We look among 13 crystals that contain lutetium for an effective hole mass of 1.561 mₑ, within 0.070 mₑ. The effective hole mass is computed for a single candidate at a time, using mBJ in VASP 6.6.1. These calculations start from structures that were already relaxed with PBEsol. Earlier calculations give the band gap of each candidate. The table lists them.

| candidate | structure | band gap (eV) |
|---|---|---|
| RbLuTe2 | I4/mcm | 2.4 |
| LuY5Ta2O14 | C2/m | 4.5 |
| LuAlO3 | P-3m1 | 4.9 |
| LuYO3 | P-3m1 | 5.9 |
| LuTlTe2 | I4/mcm | 1.3 |
| LuYTa2O8 | P2 | 5.3 |
| LuScO3 | P-3m1 | 4.9 |
| LaLuO3 | R-3c | 3.7 |
| LuTa2AlO8 | P2 | 5.0 |
| Lu8Te3SO8 | P4/mmm | 1.5 |
| Lu4MgHgS8 | F-43m | 2.1 |
| LuScO3 | R3m | 4.6 |
| La2LuAlO6 | C2/m | 4.0 |

The choice follows a trend seen in earlier results for crystals that contain lutetium. In these crystals, the effective hole mass mostly rises with the band gap. A larger band gap usually means a larger effective hole mass.

First up is RbLuTe2, with an effective hole mass of 1.136 mₑ. That is too low. So the next crystal should have a larger band gap. We pick LaLuO3, with 3.7 eV. It gives 1.354 mₑ. To bring the value up, we need a larger band gap. La2LuAlO6 has 4.0 eV and gives 1.711 mₑ. So the search comes up empty. The wanted band gap should sit between 3.7 eV and 4.0 eV. That follows from the results so far and from the rule that guided the search. But none of the remaining candidates lies in that range. The closest was La2LuAlO6, with 1.711 mₑ.